## Selecting from crystals that contain arsenic by band gap

Which of 11 crystals that contain arsenic has a band gap of 1.85 eV, within 0.20 eV? We calculate the band gap for one candidate at a time, with PBE0@PBE in GPAW. We take the structures as relaxed with PBEsol.

The mean atomic mass of every candidate is already known. The table lists it.

```
candidate      structure  mean atomic mass (u)
Ca3AsCl3           Pm-3m                  43.1
Al3InAs2P2          Pmm2                  50.9
LiMgAs      half-Heusler                  35.4
K4ZnAs2             R-3m                  53.1
AlIn2AsP2          I-4m2                  65.6
BaSrAs4O12          P2/m                  39.8
GaIn2AsP2          I-4m2                  72.7
Ca3AsPO8             R3m                  27.2
Al2AsP              P3m1                  40.0
SrAs2O6            P-31m                  37.1
B2SbAs               R3m                  54.6
```

For crystals that contain arsenic, earlier results link the two properties: when the mean atomic mass is higher, the band gap is mostly smaller. We choose candidates with this in mind.

1. Candidate one is K4ZnAs2. The calculation gives 2.08 eV.
2. We need a lower value, so we move to a higher mean atomic mass. B2SbAs has 54.6 u and gives 1.89 eV.

This is within the tolerance of the target, and the search stops after two runs.